Finding the strain along [0001] under uniaxial stress at which NbC (WC type) reaches a target mean nearest-neighbour distance

The question: at which strain along [0001] under uniaxial stress does the mean nearest-neighbour distance of NbC (WC type) reach 2.2953 Å, within 0.0006 Å? We answer it with SevenNet-0 calculations in SevenNet. Only -1.6, -0.8, 0, +0.8 and +1.6 % can be used as settings.

Starting at 0 % gives 2.2890 Å. The value so far is too low. Since stretching a crystal usually moves its atoms apart, the next setting is +1.6 %. It gives 2.2951 Å. The tolerance is met, and no further run is needed.